Choosing the strain along [001] under uniaxial stress that gives W5Mo2C7 (Cm) a target mean nearest-neighbour distance

The mean nearest-neighbour distance of W5Mo2C7 (Cm) is to be brought to 2.1715 Å, within 0.0006 Å, by choosing the strain along [001] under uniaxial stress. Calculations use PET-OMAD-S in UPET. Only the settings 0, +1.2, +2.4 and +3.6 % are available for calculation.

Starting at 0 %, the result is 2.1843 Å. A value that is too high at the end of the range leaves only one direction open. This was the case for the first run. The next run used +1.2 %. The calculation gave 2.1825 Å. The direction was right, but the step was short. At +3.6 %, further on, the result is 2.1713 Å. This result matches the target of 2.1715 Å within the tolerance. The search ends here, after three runs.

The following table gives every run described above, in the order of execution.

```
strain (%)  mean nearest-neighbour distance (Å)
0                                        2.1843
1.2                                      2.1825
3.6                                      2.1713
```